### Screening crystals that contain tin by their density

Here 11 crystals that contain tin are checked one at a time for a density of 7.55 g/cm³, to within 0.10 g/cm³, using HSE06 in the unnamed code. The mean atomic mass of each candidate is known in advance and listed here.

```
candidate,mean atomic mass (u)
Sn2Se3S (Fmm2),84.4
CaCu2Sn2 (C2/m),80.9
Cu2ZnSnS4 (I-42m),54.9
InCuSn (half-Heusler),99.0
V3Sn (Pm-3n),67.9
SnO2 (C2/m),50.2
Ti3Sn (Cu3Au type),65.6
BeAg2SnS4 (I-4),59.0
HfSnO4 (I4_1md),60.2
PtSn (NiAs type),156.9
SnPb3S4 (C2/m),108.6
```

For crystals that contain tin, the mean atomic mass and the density have mostly risen together in earlier results. So we pick candidates with that in mind.

For BeAg2SnS4, the first candidate, the calculation gives 4.59 g/cm³.

The value falls short, so we pick InCuSn, with a higher mean atomic mass of 99.0 u. Its result is 7.55 g/cm³.

Found it after two runs. The search ends.